Search among films with (010) faces for a given ionisation energy

Candidates are 12 films with (010) faces. Want ionisation energy at 5.4 eV, within 0.2 eV. HSE03 in VASP, one at a time. Relaxation was done separately, with PBE. Band gap of the candidates, from earlier calculations:

| candidate | crystal structure | film | band gap (eV) |
|---|---|---|---|
| SiGeN2O(010) | Cm | 6.0 Å | 2.845 |
| Ba2Sn(010) | Pnma | 11.4 Å | 0.346 |
| Sb4Te3Se3(010) | C2/m | 8.3 Å | 1.474 |
| TiO2(010) | Pnma | 7.5 Å | 4.453 |
| TiGeO4(010) | Cmmm | 16.3 Å | 2.340 |
| ZnSnAsP(010) | Cc | 8.2 Å | 1.073 |
| SiGe(010) | Imm2 | 17.8 Å, H-capped | 1.307 |
| Sc2GeTe3Se(010) | Imm2 | 8.8 Å | 1.028 |
| GaIn2SbAs2(010) | Imm2 | 19.6 Å | 0.664 |
| TeO2(010) | P2_12_12_1 | 5.1 Å | 4.031 |
| ZrHfO4(010) | Pmmn | 5.4 Å | 3.784 |
| ZrTiO4(010) | P2_12_12 | 12.8 Å | 4.001 |

Earlier results on films with (010) faces: band gap and ionisation energy mostly rise together. A larger band gap usually means a higher ionisation energy. This guides which candidate to try. Began with ZrTiO4(010), which gives 7.5 eV. Too high. Next comes TiGeO4(010), whose band gap is smaller at 2.340 eV. Its result is 8.6 eV. TiGeO4(010) does not follow the rule. Other factors besides band gap matter. Going on. Over target, so smaller band gap next. Candidate Ba2Sn(010), band gap 0.346 eV. Result: 2.5 eV. Linear estimate: band gap near 1.294 eV. Nearest remaining candidate is SiGe(010), at 1.307 eV. Got 4.8 eV. Linear estimate for band gap: 1.558 eV. Sb4Te3Se3(010) is closest among those left, with 1.474 eV. Value 5.4 eV. This is the one. We stop here.